At which biaxial strain in the (001) plane does the strain normal to the plane of Li2GaRh (F-43m) come to −2.99 %, within 0.40 %? This question is answered here with HSE12s calculations in VASP. Only the settings -2.4, -1.2, +1.2 and +2.4 % were available for the runs.

Starting at −1.2 %, the calculation returns 2.13 %. Physics gives a clear hint here: a crystal that is stretched in a plane usually gets thinner across it. With the value too high, the next setting to try was +1.2 %, and it produced −1.93 %.

Since the last change moved the value the right way but not far enough, I went further to +2.4 %, where the result is −3.19 %. This is close enough to the target of −2.99 %, so the search ended after three runs. If one interpolates between the runs, the value of exactly −2.99 % would lie at about +2.21 %.

The table below lists all of the runs described above, in the order in which they were carried out.

```
strain (%),normal strain (%)
-1.2,2.13
1.2,-1.93
2.4,-3.19
```